At which biaxial strain in the (001) plane does TaNbN2 (Pmm2) attain a mean nearest-neighbour distance of 2.227 Å (tolerance 0.001 Å)? This is addressed with PBEsol calculations performed in Quantum ESPRESSO. Calculations are available only at the following settings: 0, +1, +2 and +3 %.

Starting at 0 %, the calculation returns 2.207 Å. It is known that stretching a crystal usually moves its atoms apart. As the value so far is too low, the search moves to +2 %, which gives 2.224 Å. The last step moved toward the target but not far enough. The next run, at +3 %, gives 2.227 Å. This lies within the tolerance, and the search ends.